Searching among crystals that contain germanium for a target formation energy

Among 10 crystals that contain germanium, we look for one with a formation energy of 0.2614 eV/atom, within 0.0200 eV/atom. Each candidate is calculated in turn, using PBEsol in VASP.

Earlier calculations give the following values of volume per atom for the candidates.

| candidate | structure | volume per atom (Å³) |
|---|---|---|
| V4GeSnC4 | P3m1 | 13.2 |
| Ni2Ru2Si3Ge | Pm | 12.9 |
| Si2GeSn | Fmm2 | 25.3 |
| Mn2Al2SiGe | P4mm | 14.0 |
| GeSn4 | R-3m | 32.4 |
| GeSnPb2 | P-4m2 | 34.8 |
| CoNi2Ge6 | I4/mmm | 14.9 |
| Cu4Hg2GeSnTe8 | Amm2 | 28.8 |
| PtGeTeSe | P4/mmm | 20.7 |
| Pt4GePb | P-6m2 | 16.6 |

In earlier results for crystals that contain germanium, candidates with a larger volume per atom have mostly had a higher formation energy, which points the search in a useful direction.

1. For the first candidate, PtGeTeSe, the calculation gives -0.1447 eV/atom.
2. The value is below the target, so we turn to a crystal with a larger volume per atom. For GeSnPb2, at 34.8 Å³, the result is 0.2498 eV/atom.

This result is within the tolerance of the target value, so the search stops, having needed two runs.